The task is to find a share of Ti replaced by Hf for Ti3VO8 (Cm). At that share of Ti replaced by Hf, the bulk modulus should be 155.3 GPa, within 0.8 GPa. Calculations with SevenNet-0 in SevenNet answer this. The settings at which a calculation may be performed are restricted to 0, 33.3, 66.7 and 100 %.

The first result is 147.9 GPa. It comes from the run at 100 %. The first run used a setting at one end of the range. Its result was too low. Only settings on one side remain. The next run uses 33.3 %. It gives 155.4 GPa. The value is close enough to the target. No further runs are needed.